Using PBE in VASP, we search for the strain along [0001] under uniaxial stress at which the volume per atom of Co3PtSi4 (R3) equals 11.857 Å³ to within 0.006 Å³. The calculations, however, can be carried out only at -1, 0, +1 and +2 %, so any answer has to come from among these settings.

The search opens with a run at 0 %, which gives 11.812 Å³. To correct a value that is too low, we use the fact that stretching a crystal usually gives it more volume. It points to +1 % as the next setting, for which we find 11.854 Å³. This meets the target of 11.857 Å³ within the tolerance, which brings the search to an end.